## Search over the strain along [100] under uniaxial stress for a target volume per atom of Si3Ge5 (Pmm2)

I wanted to know at which strain along [100] under uniaxial stress the volume per atom of Si3Ge5 (Pmm2) would come to 21.71 Å³, within 0.02 Å³. This was worked out with PBEsol calculations in GPAW 26.7.0. For this question, the available settings were -1.5, -0.75, 0, +0.75 and +1.5 %, and each run used one of these values.

A first run was made at +1.5 %. It gave 22.00 Å³. At this point the value was too high. From physics, stretching a crystal usually gives it more volume. Following this, 0 % was run next and gave 21.81 Å³. A linear estimate based on the last two runs gave about −0.79 %. The run at the nearest available setting, −0.75 %, gave 21.71 Å³. The result was within the tolerance, and the search ended here after three runs.